Adjustment of the volume per atom of Zn4CdO5 (Cm) by biaxial strain in the (001) plane

The question addressed here is what biaxial strain in the (001) plane gives Zn4CdO5 (Cm) a volume per atom of 13.34 Å³, within 0.01 Å³. It is answered by a sequence of MACE-MPA-0 calculations in MACE 0.3.16. Calculations are available only at the following settings: -1.6, -0.8, 0, +0.8 and +1.6 %.

The search begins at −1.6 %, where the result is 13.05 Å³. So far the result is too low. It is known that stretching a crystal usually gives it more volume. The search therefore moves to −0.8 %, which yields 13.13 Å³. A linear estimate based on the last two results places the target near +1.30 %. The closest setting that can be used is +1.6 %, and it yields 13.34 Å³. The deviation from the target is within the tolerance, and the search stops here.